Which of these 10 films that contain selenium reaches an ionisation energy of 3.53 eV within 0.05 eV? Running them in turn with rSCAN in VASP 6.6.1. Note on geometry. Relaxed earlier with r2SCAN, a different method.

The table lists the band gap for each candidate. These values come from earlier calculations.

```json
[
  {"candidate": "Zn3TeSeS(100)", "crystal structure": "Imm2", "film": "8.1 Å", "band gap (eV)": 1.98},
  {"candidate": "Mg3Se2S(11-20)", "crystal structure": "P3m1", "film": "4.1 Å", "band gap (eV)": 3.30},
  {"candidate": "Sc2Ge2Te4Se(010)", "crystal structure": "Cm", "film": "11.5 Å", "band gap (eV)": 1.32},
  {"candidate": "CdPbSe2(10-10)", "crystal structure": "P6_3mc", "film": "3.7 Å", "band gap (eV)": 1.51},
  {"candidate": "ZnCu2GeSe2S2(110)", "crystal structure": "Pmn2_1", "film": "10.0 Å", "band gap (eV)": 1.26},
  {"candidate": "MgSe(110)", "crystal structure": "zinc blende", "film": "12.6 Å", "band gap (eV)": 3.30},
  {"candidate": "Mg5Te3Se2(100)", "crystal structure": "C2/m", "film": "13.7 Å", "band gap (eV)": 1.69},
  {"candidate": "BeSe(110)", "crystal structure": "zinc blende", "film": "14.6 Å", "band gap (eV)": 2.85},
  {"candidate": "KHgSe(001)", "crystal structure": "C2/m", "film": "7.2 Å", "band gap (eV)": 1.16},
  {"candidate": "BeCd4Te3Se2(010)", "crystal structure": "Cm", "film": "8.7 Å", "band gap (eV)": 1.97}
]
```

We pick using a trend seen before in films that contain selenium. Those with a larger band gap mostly have a higher ionisation energy. The trend is not assumed beyond films that contain selenium.

Began with ZnCu2GeSe2S2(110), which gives 5.11 eV. Too high. Next comes KHgSe(001), whose band gap is smaller at 1.16 eV. Its result is 3.54 eV. This is the crystal we were looking for. The search ends.